The question was which of 14 point defects in crystals that contain platinum had a defect formation energy of 3.095 eV, within 0.200 eV. The defect formation energy was calculated with PBE+D3(BJ) in VASP 6.6.1, one candidate at a time.

Previous calculations supplied the outward shift of the neighbours of all candidates, which are set out in the following table.

```
candidate   crystal structure                                                      defect  mean outward shift of neighbours (Å)
Pt3Se4S2                P-3m1  Se-on-Pt antisite (next to 3 S and 3 Se), cell of 36 atoms                                  0.13
Ti2Pt3Se10              P-3m1                                Ti vacancy, cell of 44 atoms                                 -0.05
HfPtS4                   C2/m                                Pt vacancy, cell of 35 atoms                                  0.08
PtIrO4                  P-3m1                  O vacancy (next to 3 Ir), cell of 23 atoms                                 -0.14
PtSeS                  P2_1/m                                Se vacancy, cell of 23 atoms                                 -0.02
Pt2SnSe6                P-3m1                         Se-on-Sn antisite, cell of 36 atoms                                 -0.04
PtAs2                   P-3m1                                Pt vacancy, cell of 26 atoms                                  0.14
NiPtTe2                   R3m                         Te-on-Pt antisite, cell of 28 atoms                                  0.17
PtSnSe2S2                P3m1                         Se-on-Pt antisite, cell of 24 atoms                                  0.14
HfPtSnSe6                P3m1                                Hf vacancy, cell of 35 atoms                                  0.00
PtSn2S6                 P-3m1                         Sn-on-Pt antisite, cell of 36 atoms                                  0.16
Pt4Se5S3                 P3m1                  Pt vacancy (site 2 of 4), cell of 35 atoms                                  0.10
PtTeSe                   P3m1                         Te-on-Se antisite, cell of 27 atoms                                  0.03
Pt3TeSe5                 P3m1                  Pt vacancy (site 2 of 3), cell of 35 atoms                                  0.08
```

Among point defects in crystals that contain platinum, a larger outward shift of the neighbours had mostly gone with a lower defect formation energy in earlier results. The choice of candidates followed this trend. For the Ti vacancy in Ti2Pt3Se10, the first candidate, the defect formation energy was 5.207 eV. Since the result was too high, the search moved to the Pt vacancy in HfPtS4, a crystal with a larger outward shift of the neighbours of 0.08 Å. Its value was 3.968 eV. A straight line through the two most recent results met the target at an outward shift of the neighbours of about 0.17 Å. Since the Te-on-Pt antisite in NiPtTe2 came nearest with 0.17 Å, it was taken next and gave 0.997 eV. A linear estimate from the last two results placed the target near an outward shift of the neighbours of 0.11 Å. The closest remaining candidate was the Pt vacancy in Pt4Se5S3, with 0.10 Å, which gave 3.075 eV. With this, the crystal in question had been found, and the search concluded.